## On the biaxial strain in the (110) plane needed for a given mean nearest-neighbour distance in GaAlAs2 (P-4m2)

Which biaxial strain in the (110) plane gives GaAlAs2 (P-4m2) a mean nearest-neighbour distance of 2.443 Å, within 0.003 Å, is determined here by calculations with PBE+D3 in CP2K 2026.2. Runs could be performed at -3, -1.5, 0, +1.5 and +3 % and at no other settings.

At 0 %, the first run yields 2.471 Å.
Here the value was too high, and stretching a crystal usually moves its atoms apart. The next setting chosen on that basis was −3 %, giving 2.444 Å.
Since this is within the tolerance of the target value, the search was complete after two runs.